# Which of the crystals of space group C2/c that contain oxygen had the wanted minimum direct gap

Which of 9 crystals of space group C2/c that contain oxygen had a minimum direct gap of 4.2 eV, within 0.1 eV? The minimum direct gap was calculated for one candidate at a time with PBE in VASP. Below are the candidates together with their volume per atom, as found in earlier calculations.

```
candidate  volume per atom (Å³)
CaAg2O2                    18.8
NaGaSi2O6                  10.9
LiAuO2                     13.6
TaNbH2O6                   13.0
ScAuO3                     13.4
V2O5                       10.6
Y2C2N4O                    12.0
Li2HfO3                    10.2
Li2TaNbO6                  12.5
```

Earlier results for crystals of space group C2/c that contain oxygen showed that those with a larger volume per atom mostly had a smaller minimum direct gap, and this guided the choice.

The calculation for TaNbH2O6, the first candidate, gave 3.8 eV. That was too low, so the next candidate had a smaller volume per atom: Li2TaNbO6, with 12.5 Å³. It gave 3.9 eV. With the result too low, the next pick was Y2C2N4O, whose volume per atom was smaller at 12.0 Å³. It gave 3.6 eV. With Y2C2N4O, the result drifted away from the target, showing that the volume per atom was not the whole story. The search carried on. Since the value was below the target, NaGaSi2O6 was tried next, with a smaller volume per atom of 10.9 Å³. The result was 4.2 eV. The match was close enough to 4.2 eV, and the search among the crystals ended with this one.